## The strain along [0001] under uniaxial stress at which Zn2TeSe (P3m1) attains a given minimum direct gap

A search was made for the strain along [0001] under uniaxial stress at which the minimum direct gap of Zn2TeSe (P3m1) equals 1.36 eV to within 0.01 eV, using HSE06@PBE as implemented in GPAW. The crystal structures used in these calculations had previously been relaxed with r2SCAN. Only the settings -3.6, -2.4, -1.2 and 0 % can be examined, as the runs are restricted to these values.

A first run at 0 % produces 1.33 eV. With the first run placed at one end of the range of settings and its result too low, the remaining candidates all lay on one side, and the following run, at -1.2 %, gave 1.38 eV. The search thus closes without a match. The results at -1.2 % and 0 % lie on either side of the target of 1.36 eV, with -1.2 % the nearer at 1.38 eV, but neither is within the tolerance. Joining the two results by a straight line puts the target at approximately -0.7 %.